At which biaxial strain in the (0001) plane does the mean nearest-neighbour distance of GeSnO4 (P-3m1) reach 2.011 Å, within 0.002 Å? This is answered by calculations with LDA in the unnamed code. For this question, the available settings are -2, -1, 0, +1 and +2 % only.

The first run, at −1 %, gives 1.994 Å. So far the value is too low. It is known that stretching a crystal usually moves its atoms apart. The search therefore moves to +1 %, with the result 2.012 Å. This meets the target of 2.011 Å within the tolerance. The search is complete.